Calculations with PBE in Quantum ESPRESSO are used to find the biaxial strain in the (010) plane at which CoNi2Cu3P3 (Amm2) has a density of 7.17 g/cm³, within 0.01 g/cm³. The set of permitted settings is limited to -1.5, -1, -0.5 and 0 %.

A first calculation at 0 % gives 7.14 g/cm³. The result is too low, and because stretching a crystal usually lowers its density, the search moves to −1 %. This run gives 7.20 g/cm³. Drawing a straight line through the last two results puts the target near −0.50 %. The next run uses −0.5 % and gives 7.17 g/cm³. That lies within the tolerance, which ends the search.